Calculations with PBE in the unnamed code were used to find at which biaxial strain in the (001) plane the volume per atom of ScTaPb2O6 (Amm2) came to 14.578 Å³, within 0.040 Å³. The available settings were limited to -2, -1, 0, +1 and +2 %, and no runs were made at other values.

A first calculation at 0 % yielded 14.215 Å³. It was known that stretching a crystal usually gives it more volume. As the value was too low, +1 % was chosen next, and it gave 14.396 Å³. A straight line through the last two runs reached the target at about +2.0 %. The nearest available setting, +2 %, gave 14.583 Å³. The target of 14.578 Å³ was thereby met within the tolerance, and the search ended after three runs.